## Screening crystals that contain oxygen for a chosen Debye temperature

Calculations with MACE-MPA-0 in MACE, one candidate at a time, are to find which of 14 crystals that contain oxygen has a Debye temperature of 790 K within 10 K.

The table gives the known mean atomic mass of each candidate.

```
candidate            mean atomic mass (u)
NaBiO3 (R3c)                        55.99
Cu2GeO2 (C2/c)                      46.34
BaSrHfNbO6 (Pmmm)                   59.23
LuInSi2O7 (C2)                      41.63
CdGe2SnO7 (C2)                      44.40
Ca3ZnO4 (P-43m)                     31.20
CdNiO2 (R-3m)                       50.78
ScAl2InO6 (R32)                     30.97
ZrSiSn2O8 (C2/m)                    40.39
Na2Ga2SiGe3O12 (P1)                 31.17
Ba3HfPb2O9 (P4/mmm)                 76.59
MgCo5O6 (Cm)                        34.58
Mg5ZnO6 (Cmmm)                      23.57
ZnAlNO (Pca2_1)                     30.59
```

The choice is guided by earlier results for crystals that contain oxygen, in which the Debye temperature is mostly lower where the mean atomic mass is higher.

The first candidate is Ca3ZnO4, with a Debye temperature of 357 K.

Since the result is too low, Mg5ZnO6 is taken next, with its lower mean atomic mass of 23.57 u. It gives 785 K.

The crystal sought is thus found, its value meeting the target of 790 K within the tolerance.